## Search over share of Ti replaced by Ge for a chosen volume per atom of TiO2 (P6_222)

This entry records a search over share of Ti replaced by Ge for TiO2 (P6_222). The target is a volume per atom of 19.2 Å³, within 0.1 Å³, and each run is a rigid-ion Morse calculation in LAMMPS. The available runs cover 0, 33.3, 66.7 and 100 % and nothing in between.

The first run, at 100 %, gives 17.1 Å³. My first run used a setting at one end of the available range, and the value came out too low. That left only the settings on one side. I ran 66.7 % next, and it gave 17.8 Å³.

By a linear estimate from the last two runs, the target lies near 0 %. I run the closest available setting, 0 %, and get 19.2 Å³. This lies close enough to the target of 19.2 Å³, and I stopped after three runs.

All runs described above are listed below in the order I made them.

```
share replaced (%)  volume per atom (Å³)
100                                 17.1
66.7                                17.8
0                                   19.2
```